The aim is to locate the strain along [110] under uniaxial stress for which SrCaZrTiO6 (P4/n) has a volume per atom of 12.600 Å³, accurate to 0.020 Å³, and LAMMPS calculations at the rigid-ion Morse level serve this purpose. Only the settings -2.4, -1.2, 0, +1.2 and +2.4 % are accessible to the calculations, which restricts the comparison to these points.

Starting at 0 %, one obtains 12.682 Å³. The result so far was too high, and since stretching a crystal usually gives it more volume, the next run used -2.4 %, which gave 12.533 Å³. The last two results, joined by a straight line, point to a setting of about -1.3 %. The nearest one, -1.2 %, gives 12.607 Å³. This lies within the tolerance, and the search ended there.